The task is to pick out, from 17 crystals that contain aluminium, a crystal whose elastic constant C11 is 74 GPa within 10 GPa. Candidates are run one after another with PBEsol in SIESTA.

Table of mean nearest-neighbour distances for the candidates, taken from earlier calculations:

```
candidate              mean nearest-neighbour distance (Å)
AlP (NiAs type)                                      2.523
AlInO3 (R-3c)                                        1.948
AlNi2Ag (Heusler)                                    2.546
AlSb (wurtzite)                                      2.676
NbAlO4 (I-4m2)                                       1.934
AlInBi2 (R3m)                                        2.803
NaMg2AlTe4 (I-42m)                                   2.724
TiAlCu (P3m1)                                        2.662
InAlSb2 (P-4m2)                                      2.726
Ba2TaAlO6 (Fm-3m)                                    2.145
TiAlFeCo (F-43m)                                     2.489
AlN (zinc blende)                                    1.899
AlIn2P3 (I-4m2)                                      2.474
HfAlCu (half-Heusler)                                2.569
Li2AlGaGe2 (R3m)                                     2.584
Al2AsP (R3m)                                         2.404
AlIn3Bi2P2 (R3m)                                     2.656
```

Past results for crystals that contain aluminium: where the mean nearest-neighbour distance is larger, the elastic constant C11 is mostly lower. Choosing candidates on that basis.

Run 1: AlN, with an elastic constant C11 of 283 GPa. That is above the target. Moved to a larger mean nearest-neighbour distance with AlIn2P3, at 2.474 Å. Result: 128 GPa. From a linear estimate the target should lie at a mean nearest-neighbour distance of about 2.674 Å. The nearest candidate still untried is AlSb, at 2.676 Å, which gives 96 GPa. Since the last result is too high, tried InAlSb2 (a larger mean nearest-neighbour distance, 2.726 Å) and got 87 GPa. Too high, so next a crystal with a larger mean nearest-neighbour distance: AlInBi2 (mean nearest-neighbour distance 2.803 Å), which gives 67 GPa. This is the crystal sought (target 74 GPa). Search stopped after five runs.